### Finding the share of Zn replaced by Mg at which KZn4AsO3 (P-6m2) reaches a wanted volume per atom

At which share of Zn replaced by Mg does the volume per atom of KZn4AsO3 (P-6m2) reach 17.33 Å³, within 0.04 Å³? We answer this with PBE calculations in VASP. Runs can be performed at 0, 25, 50, 75 and 100 %, but not at any intermediate setting.

We start at 100 %, which gives 18.14 Å³. A value that is too high at an end setting leaves only one direction open. Moving that way, we try 50 % next and find 17.45 Å³. Going further in the same direction, to 0 %, yields 17.10 Å³. A linear estimate from the last two results points to about 33 %, so we run at 25 % and obtain 17.34 Å³. That result meets the target of 17.33 Å³ within the tolerance, and we stop after four runs.

Here is the full list of runs, in the same order as they were made.

| share replaced (%) | volume per atom (Å³) |
|---|---|
| 100 | 18.14 |
| 50 | 17.45 |
| 0 | 17.10 |
| 25 | 17.34 |